**Effect of share of O replaced by N on the lattice parameter c of Al2O3 (C2/m), with a target value in view**

I search for the share of O replaced by N that brings the lattice parameter c of Al2O3 (C2/m) to 5.6387 Å ± 0.0030 Å, calculating with PET-OMat-S in UPET 0.3.1. The settings I can compute are limited to 0, 5.56, 8.33 and 16.67 %.

My first run is at 5.56 %. It gives 5.6475 Å.

The value is above the target. To find the direction, I run a second point at 0 %, which gives 5.6653 Å.

A straight line through the last two runs reaches the target at about 8.3 %. The nearest available setting is 8.33 %, which gives 5.6383 Å.

The value is close enough to 5.6387 Å, so I end the search after three runs.